We want to find the pressure at which MoPbO3 (cubic perovskite) has a maximum zone-centre phonon frequency without LO shift of 608.30 cm⁻¹, give or take 2.00 cm⁻¹. The runs use PET-OMAD-S in UPET. Keep in mind that calculations can be run only at 0, 2, 4 and 6 GPa, so the answer has to be one of these settings.

A first run at 0 GPa yields 560.37 cm⁻¹.
Since the first run, at the very edge of the range, fell short of the target, the search could only move one way. The run at 4 GPa followed and returned 593.57 cm⁻¹.
A linear estimate from the last two runs puts the target near 5.8 GPa. We run at 6 GPa, the closest setting available, and get 609.06 cm⁻¹.
That is close enough to the target of 608.30 cm⁻¹, and the search stops after three runs.